## Finding the thickness of a film with (001) faces at which CsCl (rock salt) reaches a target electron affinity

At which thickness of a film with (001) faces does the electron affinity of CsCl (rock salt) reach 0.95 eV, within 0.01 eV? We answer this with HSE06 calculations in VASP 6.6.1. Before these calculations, all structures had been relaxed with PBE. We can only run the calculation at 3.5, 7.1, 10.6 and 14.2 Å. No other settings are available.

We start at 10.6 Å. The result is 0.98 eV. The result is too high, and one run cannot tell us which way to move. At 3.5 Å we get 1.11 eV. The last step went the wrong way. So we go to the other side, to 14.2 Å. It gives 0.96 eV. This meets the target. The search is over after three runs.